This search goes through 12 crystals that contain germanium, calculating one band gap at a time with PBE in GPAW, until one comes within 0.100 eV of 2.270 eV. The structures used here come from an earlier relaxation with PBEsol, not with the method of the present calculations.

Before the search begins, the mean atomic mass is known for every candidate. The table lists these values.

| candidate | mean atomic mass (u) |
|---|---|
| GePb2C (P-4m2) | 124.8 |
| GeSnCO (R3m) | 54.8 |
| Co4Si3Ge (R3) | 49.1 |
| NaGaSiGeO6 (C2) | 28.9 |
| TiNbSiGe (Pmm2) | 60.4 |
| Hf3Ge3N8 (Imm2) | 61.8 |
| Ge2BiSbTe5 (Cm) | 123.8 |
| Ge2B12C (Cm) | 19.1 |
| Ge3P4 (P6_3/m) | 48.8 |
| HfTi2GeO8 (Pm) | 39.6 |
| GeB12C2 (Cm) | 15.1 |
| HfGeO4 (Cmmm) | 52.5 |

For crystals that contain germanium, a higher mean atomic mass has mostly gone together with a smaller band gap in earlier results, and this helps us decide which candidate to try. For GeSnCO, the first candidate, the calculated band gap is 0.410 eV. Too low. The next choice is Ge2B12C, with a lower mean atomic mass of 19.1 u, and it yields 0.658 eV. Since the result is below the target, we look for a lower mean atomic mass. GeB12C2, at 15.1 u, gives 2.295 eV. That is close enough to 2.270 eV, and the search among the crystals is complete.